## Adjustment of biaxial strain in its plane to obtain a given mean nearest-neighbour distance in ScSbTe2Se (single layer)

Calculations with SevenNet-0 in SevenNet 0.13.0 are used to identify the biaxial strain in its plane that brings the mean nearest-neighbour distance of ScSbTe2Se (single layer) to 2.8874 Å, within 0.0020 Å. The set of permitted settings comprises 0, +1, +2 and +4 % and nothing beyond these.

The search begins at 0 %, where the result is 2.8813 Å. The result so far is too low. The relation that stretching a crystal usually moves its atoms apart determines the side on which the search continues, and the calculation at +1 % yields 2.8885 Å. With this result the target of 2.8874 Å is met within the tolerance, and the search is complete.